**Finding the biaxial strain in the (0001) plane for a set strain normal to the plane in Sc2P3H3O9 (P6_3/m)**

This entry finds the biaxial strain in the (0001) plane at which the strain normal to the plane of Sc2P3H3O9 (P6_3/m) reaches 0.247 %, within 0.030 %. Calculations with r2SCAN in the unnamed code supply each value. Only the settings -1.5, -0.75, +0.75 and +1.5 % are available for this search.

Starting at -0.75 %, the calculation gives 0.106 %.

So far the result is too low, and a crystal that is stretched in a plane usually gets thinner across it. The next run therefore uses -1.5 % and yields 0.249 %.

With this result inside the tolerance, the search concludes after two runs.